Target: a band gap of 4.895 eV for HfSi2GeO8 (P3m1), within 0.010 eV. Variable: pressure. Method: r2SCAN in VASP. The available settings are limited to 0, 1.5, 3 and 4.5 GPa.

The first run, at 0 GPa, gives 4.776 eV. The first run used the setting at one end of the range, and its value came out too low. That leaves only the settings on one side, so 1.5 GPa is tried next. It gives 4.855 eV. Right direction, too short a step. The next run, at 4.5 GPa, gives 4.967 eV. By a linear estimate the target lies at about 2.6 GPa. The next run is at the nearest available setting, 3 GPa: 4.918 eV. No setting meets the tolerance. The target 4.895 eV lies between the results of the neighbouring settings 1.5 GPa and 3 GPa, but neither is close enough. The closest is 3 GPa, at 4.918 eV. Linear interpolation between the two reaches the target at about 2.5 GPa.